## Screening crystals that contain silicon for a target Young's modulus

The goal is a Young's modulus of 97 GPa, to within 10 GPa, among 11 crystals that contain silicon. Candidates are calculated one after another with r2SCAN in VASP. For every candidate, the formation energy is already available from previous calculations and is listed below.

```
candidate   structure  formation energy (eV/atom)
CdSiO3           R-3c                      -2.126
Be2SiGeP4         I-4                      -0.396
Cu2HgSiTe4      I-42m                      -0.154
LaNbSiGeO8      I-4m2                      -2.754
Si2Ge            P3m1                       0.026
SiSn            P-6m2                       0.133
ZrSiS          P4/nmm                      -1.364
Si5Ge            P3m1                       0.007
SiSn2N4        spinel                      -0.171
SiSn             P3m1                       0.159
NbSi2          P6_422                      -0.534
```

The formation energy serves as a guide here, since earlier results for crystals that contain silicon show that a higher formation energy mostly comes with a lower Young's modulus. First run: LaNbSiGeO8, giving 142 GPa. The result is above the target. We move to a higher formation energy and take ZrSiS (-1.364 eV/atom), which gives 229 GPa. The result for ZrSiS moved away from the target, against the rule of thumb, so the formation energy is not all that matters. Since that is too high, SiSn2N4, with a higher formation energy of -0.171 eV/atom, is next. Result: 388 GPa. With SiSn2N4 the result moved the wrong way, which shows that the formation energy does not account for everything. Since that is too high, SiSn (P3m1), with a higher formation energy of 0.159 eV/atom, is next. Result: 103 GPa. This is the crystal that was looked for. Total: four runs.